For AlOs (CsCl type), at which share of Os replaced by Co does the density come to 10.0 g/cm³ within 0.4 g/cm³? This is settled by PET-OMAD-S calculations in UPET. The set-up allows 0, 25, 50, 75 and 100 % only, so any answer has to come from one of these.

The first run, at 75 %, gives 8.3 g/cm³. The result falls short of the target, but one run alone says nothing about the direction, so 100 % is tried next and gives 6.3 g/cm³.

A straight line through the last two runs reaches the target at about 54 %. The nearest setting available is 50 %, which gives 10.1 g/cm³. That is within the tolerance of the target, so the search stops here after three runs.

The runs above are tabulated here in the sequence they were done.

```
share replaced (%)  density (g/cm³)
75                              8.3
100                             6.3
50                             10.1
```